### Matching a wanted density among crystals that contain silicon

We look for a crystal among 9 crystals that contain silicon with a density of 6.0 g/cm³, to within 0.2 g/cm³. Each run covers one candidate, with PBE in CP2K. Each candidate's mean atomic mass is known beforehand:

| candidate | mean atomic mass (u) |
|---|---|
| Si3Sn (C2/m) | 51 |
| HfSi5Ge6 (C2) | 63 |
| SiGe3O8 (C2/m) | 31 |
| SiO2 (Pna2_1) | 20 |
| HfSi2GeO8 (P1) | 36 |
| Cd6SiGeO2 (Imm2) | 81 |
| Pt3WSi4 (Pm) | 110 |
| Co3NiSi4 (P2_1) | 43 |
| ZrTaSiGe (Pmn2_1) | 93 |

For crystals that contain silicon, earlier results link a higher mean atomic mass mostly to a higher density. The next candidate is chosen accordingly.

SiGe3O8 comes first and gives 5.5 g/cm³. Since the value is too low, we pick HfSi2GeO8, whose mean atomic mass is higher at 36 u. The result is 5.9 g/cm³. This is the crystal that was looked for, and the search ends.